I have 9 crystals of space group P6_3mc to choose from and want one with a mean nearest-neighbour distance of 2.3821 Å, within 0.0300 Å. The mean nearest-neighbour distance is calculated with PET-OMAD-S in UPET, candidate by candidate.

I do not need to calculate the mean atomic mass. It is known for all candidates and listed here.

```
candidate  mean atomic mass (u)
NaSnP                      57.6
Zn3Se2S                    64.4
KGeSb                      77.8
Ga2InP3                    57.9
NaSnN                      51.9
VInC2                      47.4
NaSnAs                     72.2
NaSnSb                     87.8
CdPbSe2                   119.4
```

Among crystals of space group P6_3mc, a higher mean atomic mass mostly goes with a larger mean nearest-neighbour distance, as earlier results show. This tells me which candidate to try.

1. First I calculate KGeSb, which gives 2.9514 Å.
2. The result lies above the target. Next I take VInC2, with a lower mean atomic mass of 47.4 u, and obtain 1.9419 Å.
3. A straight line through the last two results puts the target at a mean atomic mass of about 60.7 u. Of the crystals left, Ga2InP3 comes nearest, with 57.9 u, and it gives 2.3886 Å.

With this crystal I have found the one with 2.3821 Å, after three runs in all.